### Setting the maximum atomic spin moment of Al2CoIr (P4/mmm) with the strain along [110] under uniaxial stress: a worked example

Our task concerns Al2CoIr (P4/mmm). We look for the strain along [110] under uniaxial stress at which its maximum atomic spin moment is 0.190 μB, within 0.004 μB. The calculations use PBEsol and run in VASP. Keep in mind that only a few settings are available. They are -2, -1, 0, +1 and +2 %.

We begin at 0 %. The first run gives 0.245 μB.

The target is lower than this. With only one run, the direction is unknown. So we also calculate at +1 %, which yields 0.263 μB.

Let us use a straight line through the last two results. It suggests about −3.1 %. The closest setting we can run is −2 %. The result there is 0.190 μB.

This value lies within the tolerance. The search ends after three runs.